## Finding a wanted minimum direct gap among crystals that contain zinc

This search asks which of 11 crystals that contain zinc has a minimum direct gap of 1.675 eV to within 0.080 eV. Candidates are calculated one by one with optB88-vdW, using SIESTA 5.4.2.

For each candidate the volume per atom is already known from earlier calculations:

```
candidate	structure	volume per atom (Å³)
ZnBeTeSe	P3m1	23.17
ZnBeO2	Pmn2_1	9.37
Zn5TeSe2S2	I-4m2	23.66
Zn2GaCuTe4	I-42m	28.76
ZnSnS2	P-6m2	27.52
Zn6Te2Se3S	P3m1	24.57
ZnBeO2	P3m1	9.52
CaZnO2	P-4m2	13.30
MgZnO2	P-4m2	12.25
ZnSnO2	Imma	17.21
ZnSnN2	R-3m	11.77
```

Earlier results for crystals that contain zinc show that those with a larger volume per atom mostly have a smaller minimum direct gap. This guides the choice of candidates.

We start with ZnSnS2, which gives 0.428 eV. The result is below the target. Next is ZnSnO2, with a smaller volume per atom of 17.21 Å³, which gives 1.708 eV. This is the crystal we were after, which ends the search after two runs.